This search covers 12 crystals of space group I-42m. The target is an effective electron mass of 0.168 mₑ, within 0.030 mₑ. r2SCAN calculations in the unnamed plane-wave code are run for one candidate at a time.

The candidates and their minimum direct gaps, known from earlier calculations, are shown in the table below.

```
candidate	minimum direct gap (eV)
BaCaTi2O6	2.38
BaCaHf2O6	4.71
CdAg2SiSe4	0.86
VCu3O4	0.56
KHf2BiO6	2.89
CaBe3O4	5.77
CdAg2SiS4	1.56
BaNa2SiS4	3.35
CdAg2SiTe4	0.64
Ag3PS4	1.72
BaNa2SiTe4	1.39
Mg2AlAgS4	3.17
```

Earlier results for crystals of space group I-42m show that those with a larger minimum direct gap mostly have a larger effective electron mass. This trend guides the choice of candidates.

1. The calculation for CdAg2SiTe4 comes first. It yields 0.089 mₑ.
2. The result falls short of the target. So we choose CdAg2SiSe4, whose minimum direct gap is larger at 0.86 eV. Its result is 0.119 mₑ.
3. Too low, so we move to a larger minimum direct gap. The candidate is BaNa2SiTe4, at 1.39 eV. The calculation yields 0.390 mₑ.

The search ends here without a match. The results so far and the search rule place the wanted crystal at a minimum direct gap between 0.86 eV and 1.39 eV. None of the untried candidates has a minimum direct gap in that range. The closest result was that of CdAg2SiSe4, at 0.119 mₑ.